Adjustment of the share of S replaced by Se to reach a chosen bulk modulus for LaS (rock salt)

This workflow searches for the share of S replaced by Se that brings the bulk modulus of LaS (rock salt) to 80.9 GPa (tolerance 0.6 GPa). Each run is a PBEsol calculation in VASP. The permitted settings are fixed at 0, 25, 50, 75 and 100 %, and no other values can be requested.

Starting at 50 % gives a value of 83.6 GPa.
The result exceeds the target. To establish the direction, a further run is made at 100 %, returning 78.2 GPa.
A linear estimate from the last two results puts the target at roughly 75 %, so the next run is at 75 %. It gives 80.9 GPa.
This meets the target of 80.9 GPa within the tolerance, which concludes the search.